We look for the strain along [0001] under uniaxial stress at which InAlN2 (P3m1) has a volume per atom of 12.94 Å³, within 0.01 Å³, using PET-MAD-S 1.6 calculations in UPET. Calculations are available only at the following settings: 0, +1, +2 and +3 %.

The first run, at 0 %, gives 12.87 Å³.

The value so far is too low. Since stretching a crystal usually gives it more volume, the next run moves to +2 %, which gives 13.01 Å³.

The linear estimate from the last two runs is about +1.0 %. We take +1 %, the nearest setting available, and obtain 12.94 Å³.

The result is close enough to the target of 12.94 Å³, and the search stops here.